Finding the pressure at which W2MoSi6 (C222) reaches a chosen mean nearest-neighbour distance

Calculations with LDA in GPAW are used to find out which pressure brings the mean nearest-neighbour distance of W2MoSi6 (C222) to 2.5340 Å, to within 0.0020 Å. Only a fixed set of settings is available for the runs, namely 0, 2.5, 5 and 10 GPa.

A first run is made at 10 GPa, and it gives 2.5109 Å.
The current result is too low. From physics it is known that pressure usually brings the atoms closer together. Following this, the next run used 5 GPa and gave 2.5258 Å.
From the last two runs, a straight line would reach the target near 2.2 GPa. Since the nearest available setting is 2.5 GPa, the next run uses it and gives 2.5337 Å.
Since this lies within the tolerance, no further runs are needed.

The table below lists all the runs described above, in the order in which they were made.

| pressure (GPa) | mean nearest-neighbour distance (Å) |
|---|---|
| 10 | 2.5109 |
| 5 | 2.5258 |
| 2.5 | 2.5337 |